At which pressure does ScRu (CsCl type) attain a density of 7.830 g/cm³, to within 0.030 g/cm³? This was determined from PBEsol calculations performed with Quantum ESPRESSO 7.5. Calculations are available only at the following settings: 0, 4, 8, 12 and 16 GPa.

We began at 16 GPa, which yields 8.334 g/cm³. Because pressure raises the density, a value that is too high indicates on which side the target lies. The next run was therefore made at 8 GPa and yielded 8.012 g/cm³. Drawing a straight line through the two most recent runs gives an estimate of about 3.5 GPa. The nearest setting available is 4 GPa, which yields 7.836 g/cm³. This agrees with the target of 7.830 g/cm³ within the tolerance, and the search ends after three runs.